Finding the biaxial strain in the (010) plane that gives SnSe (Cmcm) a target volume per atom

We determine the biaxial strain in the (010) plane at which SnSe (Cmcm) has a volume per atom of 27.188 Å³. The tolerance is 0.060 Å³. Calculations use rev-vdW-DF2 as implemented in Quantum ESPRESSO. Calculations are available only at -0.8, 0, +0.8 and +1.6 %.

The first run, at 0 %, gives 26.813 Å³. The current result is too low. It is known that stretching a crystal usually gives it more volume. This points to +0.8 %, which yields 27.200 Å³. This agrees with the target within the tolerance, and the search ends.